## MoS2 (R3m): share of S replaced by Se required for a specified density

For MoS2 (R3m), the share of S replaced by Se is varied until the density reaches 5.14 g/cm³ within 0.10 g/cm³. All runs use PBE+D3(BJ) in VASP 6.6.1. The workflow accepts 0, 25, 50, 87.5 and 100 % as settings and no others.

The initial run is made at 87.5 % and gives 6.91 g/cm³. The value is above the target, and the direction is not yet known. A second run is made at 25 %, giving 5.68 g/cm³. The direction was right, the step too small. Continuing to 0 % gives 5.16 g/cm³. The result matches the target 5.14 g/cm³ within the tolerance, so no further runs are needed.